The aim is to find, among 10 crystals that contain scandium, one whose band gap equals 2.09 eV within 0.05 eV. Candidates are calculated one at a time with PBE, using CP2K. Earlier calculations provide the volume per atom of each candidate, listed as follows.

\begin{tabular}{lrr}
\hline
candidate & structure & volume per atom (Å³) \\
\hline
Sc2GeTe2S2 & Imm2 & 27.86 \\
Sc2InN3 & Immm & 12.07 \\
LiSc & P4/mmm & 22.34 \\
ScGaGeS4 & I-4m2 & 20.03 \\
YSc2AlN4 & P2/m & 11.74 \\
KBa6Sc & P-6m2 & 56.30 \\
ScBN2 & P3m1 & 10.30 \\
ScGaInN3 & Pm & 14.26 \\
ScTaPb4 & F222 & 25.64 \\
ScZrIr4 & F-43m & 16.90 \\
\hline
\end{tabular}

Among crystals that contain scandium, a larger volume per atom mostly goes with a smaller band gap, according to earlier results. The search uses this trend.

We start with ScTaPb4, which gives 0.00 eV. To raise the result, we select ScBN2, with a smaller volume per atom of 10.30 Å³. Its value is 2.12 eV. This matches the target of 2.09 eV, so the search ends with this crystal.